### Cu2Ir (CdI2 type): the biaxial strain in the (0001) plane that gives the wanted mean nearest-neighbour distance

Calculations with PBE in VASP are used to find the biaxial strain in the (0001) plane at which Cu2Ir (CdI2 type) has a mean nearest-neighbour distance of 2.5850 Å, to within 0.0020 Å. No settings other than -4.5, -3, -1.5 and 0 % were considered in the runs.

The search is started at -4.5 %, which gives 2.5435 Å. The result is too low, and stretching a crystal usually moves its atoms apart. The next setting is therefore -1.5 %, for which 2.5730 Å is obtained. From the last two runs, a straight line suggests about -0.3 %. The closest setting available is 0 %, which yields 2.5854 Å. This is within the tolerance, and the search is ended.